Searching among crystals of space group Fmmm for a crystal with a given density

I want to find, among 9 crystals of space group Fmmm, one with a density of 6.5 g/cm³ within 0.2 g/cm³. Each candidate is calculated separately with PBE in VASP 6.6.1.

I use the known mean atomic mass of the candidates, given in the following table.

```
candidate	mean atomic mass (u)
Li	6.9
Ti2C	35.9
Zn	65.4
TeF	73.3
In	114.8
KCd2P2	65.2
Sr2NbH4	38.9
NaB2	14.9
Si4B	24.6
```

Earlier results for crystals of space group Fmmm show that those with a higher mean atomic mass mostly have a higher density. I use this to choose the next candidate.

I begin with Si4B and get a density of 3.1 g/cm³.

The result is below the target. Next I try TeF, whose mean atomic mass is higher (73.3 u), and obtain 4.8 g/cm³.

The value is too low, so the next candidate is In, with a higher mean atomic mass of 114.8 u. It yields 6.6 g/cm³.

With this I have found the crystal for the target of 6.5 g/cm³ after three runs.